**Finding a crystal with a wanted density among crystals that contain nitrogen**

Here we look for a crystal with a density of 4.42 g/cm³, within 0.20 g/cm³, among 11 crystals that contain nitrogen. One candidate at a time is calculated with PET-MAD-S 1.6 using UPET. To guide the choice, the table below gives the known mean atomic mass for every candidate.

| candidate | mean atomic mass (u) |
|---|---|
| Tl6I3N (Fm-3m) | 162 |
| B5Sb2N3 (R3m) | 34 |
| AlInSbN (R3m) | 69 |
| YAl2InN4 (I-4m2) | 39 |
| TiTaCN (R3m) | 64 |
| TaMoN2 (C2/m) | 76 |
| Y6ScInN8 (P2/m) | 50 |
| Al3Ga2InN6 (Pm) | 35 |
| Al3Ga2BN6 (Cm) | 26 |
| BaAg4N2 (I4_1/amd) | 85 |
| Hf2TiN3 (P-3m1) | 74 |

Earlier results for crystals that contain nitrogen show that those with a higher mean atomic mass mostly have a higher density. We can use this to guide the choice.

1. Starting with BaAg4N2, the calculation yields 7.46 g/cm³.
2. Because the result is too high, we choose YAl2InN4, whose mean atomic mass of 39 u is lower. Its result is 5.83 g/cm³.
3. The value lies above the target. A crystal with a lower mean atomic mass is therefore next: B5Sb2N3, whose mean atomic mass is 34 u. It gives 5.18 g/cm³.
4. That is too high, so next is a crystal with a lower mean atomic mass: Al3Ga2BN6, at 26 u. It gives 4.39 g/cm³.

Here we have found the crystal we wanted, after four runs.